**Looking through crystals of space group P6_3/mmc that contain oxygen for a given band gap**

The question is which of 12 crystals of space group P6_3/mmc that contain oxygen has a band gap of 2.17 eV, within 0.10 eV. The band gap is calculated for one candidate at a time with HSE06@PBE in GPAW. Before these calculations, all structures were relaxed with PBE.

Each candidate's mean atomic mass is already available and appears in the table below.

| candidate | mean atomic mass (u) |
|---|---|
| GaInO3 | 47 |
| Ba3BAsO3 | 68 |
| Ca3BAsO3 | 32 |
| Zn4AlInO7 | 40 |
| YAlO3 | 33 |
| Cs3IO | 108 |
| Sr3BAsO3 | 50 |
| Na2O | 21 |
| Cs2O | 94 |
| Zn2In2O5 | 49 |
| Zn4GaInO7 | 43 |
| SiO2 | 20 |

For crystals of space group P6_3/mmc that contain oxygen, those whose mean atomic mass is higher have mostly had a band gap that is smaller, according to earlier results. That guides which candidate comes next.

1. The calculation for Zn2In2O5, the first candidate, gives 2.30 eV.
2. Above target. The next choice is Sr3BAsO3, with a higher mean atomic mass of 50 u, giving 2.65 eV.
3. The result for Sr3BAsO3 goes against the guide, so mean atomic mass cannot be the only factor. The search continues from here. Since the value is too high, a higher mean atomic mass is needed. Ba3BAsO3 has 68 u and gives 2.31 eV.
4. Too high, so I pick Cs2O, whose mean atomic mass is higher at 94 u. Its result is 2.12 eV.

The search is complete after four runs, since this crystal is the one that was looked for.